We look among 12 crystals of four elements for a mean nearest-neighbour distance of 2.070 Å, within 0.020 Å. The mean nearest-neighbour distance is computed for a single candidate at a time, using CHGNet 0.3.0 in the chgnet package. One property is known from the start: the mean atomic mass. The table lists it for every candidate.

| candidate | structure | mean atomic mass (u) |
|---|---|---|
| Li2TiMoO6 | R3 | 25.4 |
| AlGaIn2N4 | P3m1 | 47.8 |
| Ba2TaFeO6 | P4/mmm | 60.7 |
| Ti4Ni3PtSi4 | Pm | 56.2 |
| Hg5TeSeS3 | R3m | 130.6 |
| Na2Ni3SbO8 | R-3m | 33.7 |
| FeCuSeO | P3m1 | 53.6 |
| GaAuTeS | R3m | 106.6 |
| Na2TaOsO6 | R-3 | 51.3 |
| Ti3WCN3 | P3m1 | 47.7 |
| LaFePO | P4/nmm | 60.4 |
| Zr2HfCo6Si6 | C2/m | 58.9 |

Among crystals of four elements, a higher mean atomic mass mostly goes with a larger mean nearest-neighbour distance, according to earlier results. The search uses this to pick the next candidate.

The first candidate is AlGaIn2N4. Its mean nearest-neighbour distance comes out at 1.991 Å. That falls short. Next is Zr2HfCo6Si6, whose mean atomic mass is higher at 58.9 u. The calculation yields 2.370 Å. A straight line through the last two results puts the target at a mean atomic mass of about 50.1 u. Of the crystals left, Na2TaOsO6 comes closest, at 51.3 u. It gives 2.057 Å. This crystal is the one that was sought, and the search stops.